### Pressure as a means to set the change in volume per atom of ZrHfO4 (Pc)

At which pressure does the change in volume per atom of ZrHfO4 (Pc) come to -1.583 %, within 0.200 %? This is answered with PBEsol in VASP. The calculations cover only the settings 2.5, 5, 7.5 and 10 GPa.

The search starts at 7.5 GPa. This gives -4.560 %. This is below the target. A second run, at 5 GPa, is needed to find the direction. It gives -3.018 %. A linear estimate from the last two runs puts the target near 2.7 GPa. The closest available setting is 2.5 GPa, which gives -1.475 %. With this, the target is reached. Three runs were needed in total.